Tuning the density of InP (zinc blende) by biaxial strain in the (001) plane

Target: density of InP (zinc blende) at 4.60 g/cm³ ± 0.01 g/cm³. Variable: biaxial strain in the (001) plane. Method PBE, program VASP. Runs are available only at -4.5, -3, -1.5 and 0 %.

Start at 0 %. Result: 4.58 g/cm³.

Value so far is too low. Since stretching a crystal usually lowers its density, the next setting is -1.5 %, which gives 4.65 g/cm³. The two neighbouring settings -1.5 % and 0 % bracket the target of 4.60 g/cm³, yet both results are outside the tolerance, so the search stops here. Nearest result: 4.58 g/cm³, for 0 %. Linear estimate of where the target would be reached: -0.4 %.